## Search among crystals of space group R-3 that contain oxygen for a target longitudinal speed of sound

Which of 8 crystals of space group R-3 that contain oxygen has a longitudinal speed of sound of 6.05 km/s, within 0.10 km/s? The longitudinal speed of sound is calculated with rigid-ion Morse in LAMMPS 22 Jul 2025, one candidate at a time.

For the candidates, earlier calculations provide the mean nearest-neighbour distance listed here.

```
candidate     mean nearest-neighbour distance (Å)
BaSnO3                                     2.1579
SiSn3O8                                    1.9234
Ba2Zr2Ti3O12                               2.0148
MnSiO3                                     1.7732
Mg2TiSiO6                                  1.8488
Zn2SiSnO6                                  1.8456
MgSiO3                                     1.7578
MgGeO3                                     1.8793
```

Earlier results for crystals of space group R-3 that contain oxygen show that those with a larger mean nearest-neighbour distance mostly have a lower longitudinal speed of sound, and this guides the choice.

The first candidate is SiSn3O8, with a longitudinal speed of sound of 7.59 km/s. Ba2Zr2Ti3O12 follows, as its mean nearest-neighbour distance of 2.0148 Å is larger and the last result was too high. The result is 6.37 km/s. Too high. Next comes BaSnO3, whose mean nearest-neighbour distance is larger at 2.1579 Å, and it gives 5.05 km/s. After three runs, no crystal matching the target of 6.05 km/s was found. The results and the search rule place the required mean nearest-neighbour distance between 2.0148 Å and 2.1579 Å. No remaining candidate lies in this interval. Closest so far: Ba2Zr2Ti3O12, with 6.37 km/s.